### Protocol: the strain along [010] under uniaxial stress needed for a target uniaxial stress of CdSn2O3 (C2/m)

Using the unnamed code with r2SCAN, I determine at which strain along [010] under uniaxial stress the uniaxial stress of CdSn2O3 (C2/m) is 3.50 GPa, to within 0.40 GPa. The set of settings I can compute is fixed to -2.4, -1.2, +1.2 and +2.4 %, and no other setting can be checked.

My first calculation is at -1.2 %, with a result of -1.88 GPa. The last run left the value too low. Given that more stretching needs more tensile stress, the next setting should be +1.2 %. With it I get 1.81 GPa.

Drawing a straight line through the last two runs puts the target at roughly +2.3 %. I take +2.4 %, the nearest available, and get 3.52 GPa. This is close enough to 3.50 GPa, so no further run is needed.